We searched for the pressure that brought the volume per atom of BaO2 (I4/mmm) to 15.4 Å³, within 0.1 Å³, using PBEsol calculations in Quantum ESPRESSO. Runs could be carried out only at 0, 2.5, 5, 7.5 and 10 GPa.

We started at 7.5 GPa, which gave 15.1 Å³.

Because pressure lowers the volume per atom, a value that was too low pointed towards 2.5 GPa. The run at 2.5 GPa gave 15.8 Å³.

The last two runs, joined by a straight line, pointed to about 5.4 GPa. The next run was therefore made at 5 GPa, the nearest available setting, and gave 15.4 Å³.

This was within the tolerance, and the search ended there.